To find a crystal among 11 films with (11-20) faces that contain arsenic with an ionisation energy of 5.538 eV, within 0.020 eV, the candidates were calculated one by one with LAK, using VASP. These calculations were based on structures that had earlier been relaxed with PBE. For each candidate, the band gap from earlier calculations is collected in the table below.

```
candidate,crystal structure,film,band gap (eV)
Al5B5Sb2As8(11-20),–,"9 Å, Sb at the surface",0.77
GaIn4Sb3As2(11-20),R3m,9.0 Å,0.98
GaInSbAs(11-20),P3m1,8.7 Å,1.36
Al2SbAs(11-20),R3m,12.7 Å,1.18
B2SbAs(11-20),P3m1,3.6 Å,1.22
Al5B5As8P2(11-20),–,"9 Å, P at the surface",0.82
Al4InAs2P3(11-20),R3m,8.0 Å,1.91
Al3Ga2As5(11-20),R3m,8.1 Å,1.61
Al2GaSb2As(11-20),P3m1,4.3 Å,1.82
Al5SbAs3P(11-20),R3m,8.2 Å,1.38
AlInAs2(11-20),R3m,8.4 Å,1.71
```

The choice was guided by earlier results for films with (11-20) faces that contain arsenic, in which a larger band gap mostly went with a higher ionisation energy. First, Al4InAs2P3(11-20) was calculated, with a result of 5.879 eV. Since the result was too high, the next candidate was chosen with a smaller band gap. This was Al5SbAs3P(11-20) (1.38 eV), which gave 5.381 eV. The last two results, joined by a straight line, pointed to a band gap of about 1.55 eV. The nearest remaining candidate, Al3Ga2As5(11-20) with 1.61 eV, gave 5.524 eV. It was thus the crystal the search had aimed at, and no further candidates were examined.